The biaxial strain in the (001) plane needed for a target minimum direct gap in BaCaLuAsO6 (P4_2/mmc)

This search looks for the biaxial strain in the (001) plane at which the minimum direct gap of BaCaLuAsO6 (P4_2/mmc) hits 2.78 eV to within 0.02 eV, using PBE as implemented in VASP. Only -1, 0, +1 and +2 % are available as settings for a run.

At +1 % the result is 2.93 eV.

That is too high, and a single run does not tell us which way to go, so we make a second run at -1 %. It gives 3.24 eV.

Fitting a straight line to the last two runs gives an estimate of about +2.0 %. We take +2 %, as close as we can get, and obtain 2.78 eV.

That is close enough to 2.78 eV to count, so the search ends after three runs.